We want to find the biaxial strain in the (100) plane that brings the mean nearest-neighbour distance of ScAlN2 (P-4m2) to 1.9922 Å, within 0.0009 Å. The mean nearest-neighbour distance is calculated with PBE, using CP2K 2026.2. Runs are possible at -0.75, 0, +0.75 and +1.5 % and at no other setting.

The search begins at 0 %. The result is 1.9824 Å. The value so far is too low. Since stretching a crystal usually moves its atoms apart, the next run moves to +0.75 %, which gives 1.9872 Å.

From the last two runs, a linear estimate places the target near +1.53 %. The run at +1.5 %, the nearest available setting, gives 1.9922 Å. With this result inside the tolerance, the search for 1.9922 Å is complete after three runs.